Candidates for a given band gap among crystals of two elements

It is to be found which of 12 crystals of two elements reaches a band gap of 2.67 eV to within 0.20 eV. For this, LDA calculations in the unnamed plane-wave code are run on one candidate at a time.

The table below lists the known mean atomic mass of each candidate.

```
candidate  structure  mean atomic mass (u)
PbF2            Pnma                  81.7
InSb           Fm-3m                 118.3
CsCl       CsCl type                  84.2
MgO             R-3m                  20.2
SnO           P4/nmm                  67.4
Sb2O3          Fd-3m                  58.3
Al4C3           R-3m                  20.6
LaTi       CsCl type                  93.4
RbCl       rock salt                  60.5
WC             P-6m2                  97.9
AlN         P6_3/mmc                  20.5
MoTe2         P2_1/m                 117.0
```

Among crystals of two elements, a higher mean atomic mass has mostly been found together with a smaller band gap in earlier results. The choice of the next candidate is guided by this.

A first calculation was made for LaTi, giving 0.00 eV. The value is too low. The search moves to a lower mean atomic mass. For Sb2O3, with 58.3 u, the result is 2.76 eV. This crystal is therefore taken to be the one sought, and the search is concluded after two runs.